We look among 9 crystals that contain selenium for one with a c-axis Drude plasma energy of 6.33 eV, within 0.10 eV. Each candidate is calculated separately with PBEsol in the unnamed code.

Previous calculations have already given the volume per atom of all candidates, summarised below.

| candidate | structure | volume per atom (Å³) |
|---|---|---|
| Sc2AsSe | R-3m | 19.78 |
| RbSe2 | I4/mmm | 32.58 |
| PdTeSe | P3m1 | 21.41 |
| NaTiSe2 | R-3m | 20.27 |
| Sc2GeSe | R-3m | 20.06 |
| VSe | NiAs type | 16.63 |
| Sc2TeSe | R-3m | 21.97 |
| NiSe | NiAs type | 14.71 |
| VSe | WC type | 14.95 |

For crystals that contain selenium, earlier results suggest a simple rule: a larger volume per atom usually means a lower c-axis Drude plasma energy. We let this rule steer the search.

1. Starting with VSe (WC type), we find a c-axis Drude plasma energy of 4.77 eV.
2. As the value falls short of the target, the next candidate is chosen with a smaller volume per atom. This is NiSe (14.71 Å³), which yields 6.31 eV.

That makes it the crystal we set out to find.